The task is to find, among 11 crystals that contain niobium, one whose volume per atom is 21.11 Å³ to within 0.40 Å³. Each candidate is calculated in turn with PBEsol in VASP. For every candidate we already know the mean atomic mass, as the following table shows.

| candidate | mean atomic mass (u) |
|---|---|
| Nb4GaSe8 (F-43m) | 82.5 |
| NbHg2Sb3 (P2_1) | 143.2 |
| Nb3Sn (Pm-3n) | 99.4 |
| NbAs (CsCl type) | 83.9 |
| Nb2Ru (Fmmm) | 95.6 |
| NbTe (WC type) | 110.3 |
| Sr2NbInO6 (Fm-3m) | 47.9 |
| NbTe4 (P4/mcc) | 120.7 |
| K8Ta5Nb3O24 (P1) | 47.0 |
| NbP (CsCl type) | 61.9 |
| SrNbO3 (cubic perovskite) | 45.7 |

Among crystals that contain niobium, a higher mean atomic mass has mostly gone with a larger volume per atom in earlier results. This tells us where to look first.

We start with Nb2Ru. Its volume per atom is 16.09 Å³. We fell short, so next comes NbTe4, whose mean atomic mass of 120.7 u is higher. Its result is 28.58 Å³. A straight line through the last two results puts the target at a mean atomic mass of about 105.7 u. Of the candidates left, NbTe comes nearest, with 110.3 u, and it gives 20.95 Å³. So this crystal fits the target within the tolerance, and we stop here.